## Search among crystals that contain aluminium for a specified transverse speed of sound

We sought, among 10 crystals that contain aluminium, a crystal with a transverse speed of sound of 4.39 km/s, within 0.09 km/s. The transverse speed of sound was calculated for one candidate at a time with PBEsol in VASP. The table below gives the mean nearest-neighbour distance of each candidate, taken from earlier calculations.

```
candidate	structure	mean nearest-neighbour distance (Å)
ScAl2InN4	R3m	2.13
TiAl2Ru3	P-3m1	2.58
Sc2Al2InN5	R-3m	2.15
Al5Co	P2/m	2.59
Y2ScAlN4	C2/m	2.24
GaAlN2	P4/mmm	2.07
ScAlP2	P4/mmm	2.57
NbAlCoRu	P4mm	2.58
Al3CuP2S2	P-4m2	2.31
AlIn2Sb2As	P3m1	2.64
```

The choice of the next candidate draws on earlier results for crystals that contain aluminium, in which a larger mean nearest-neighbour distance was mostly accompanied by a lower transverse speed of sound.

The first candidate is NbAlCoRu, for which the transverse speed of sound comes out at 3.04 km/s. Being below the target, this result points to a smaller mean nearest-neighbour distance. Y2ScAlN4, with 2.24 Å, was therefore calculated next and gives 4.67 km/s. From the last two results, a linear estimate gives a mean nearest-neighbour distance of approximately 2.30 Å. Among the candidates not yet calculated, Al3CuP2S2 (2.31 Å) is nearest, and its value is 3.66 km/s. Although the rule guiding the search, combined with the results of three runs, indicates that the desired crystal should have a mean nearest-neighbour distance of between 2.24 Å and 2.31 Å, none of the candidates still to be tried lies in that range, and the search therefore ends here. The value closest to the target of 4.39 km/s was 4.67 km/s, for Y2ScAlN4.